The task is to find the pressure at which the mean nearest-neighbour distance of MoPI (P-6m2) reaches 2.611 Å, within 0.001 Å. We answer this with PBE+D3(BJ) calculations in GPAW. Only the settings 0, 1.5, 3 and 6 GPa can be used for runs.

A first run at 1.5 GPa yields 2.604 Å.

So far the result is too low, and pressure usually brings the atoms closer together. The search therefore moves to 0 GPa, on the side that corrects this, and obtains 2.611 Å.

That is close enough to 2.611 Å to fall within the tolerance, and the search stops after two runs.